Tuning the mean nearest-neighbour distance of AlGaPN (R3m) by thickness of a film with (11-20) faces

Goal: find the thickness of a film with (11-20) faces that brings the mean nearest-neighbour distance of AlGaPN (R3m) to 1.9370 Å, give or take 0.0010 Å. Method: r2SCAN, code: the unnamed code. Calculations can be done at 5.1, 6.9, 8.6 and 10.3 Å, and at no other setting.

A first calculation at 6.9 Å yields 1.9194 Å.

We are below the target and do not yet know which way to move. So the next run is at 5.1 Å, which gives 1.9148 Å.

The value moved away from the target, so we switch sides and run at 8.6 Å. The result is 1.9372 Å.

This is within the tolerance, and the search is complete after three runs.